Biaxial strain in the (001) plane as a control on the density of ZrTiNb4N6 (C2)

The task was to find the biaxial strain in the (001) plane that brought the density of ZrTiNb4N6 (C2) to 7.766 g/cm³, within 0.009 g/cm³. Calculations were done with PBEsol in Quantum ESPRESSO. Runs were possible only at -0.8, 0, +0.8 and +1.6 %.

At +1.6 %, the first result was 7.715 g/cm³. 0 % came next and gave 7.833 g/cm³. It was chosen because the value had been too low and stretching a crystal usually lowers its density. A linear estimate from the last two runs put the target near +0.91 %, so we ran at +0.8 %, the closest setting available. It gave 7.772 g/cm³. The value was within the tolerance, which ended the search.